## Search over biaxial strain in the (11-20) plane for a target volume per atom of GeTe (R3m)

At which biaxial strain in the (11-20) plane does the volume per atom of GeTe (R3m) reach 25.9 Å³, within 0.1 Å³? Calculations with PBEsol in the unnamed code are used to find it. Calculations are limited to -0.8, 0, +0.8 and +1.6 %.

A first calculation at +1.6 % yields 26.9 Å³. Stretching a crystal usually gives it more volume. With the value too high, 0 % is the next setting, and it yields 26.2 Å³. From the last two runs, a linear estimate gives roughly -0.69 %. The closest setting that can be used is -0.8 %. It yields 25.9 Å³. That meets the target of 25.9 Å³. Search complete.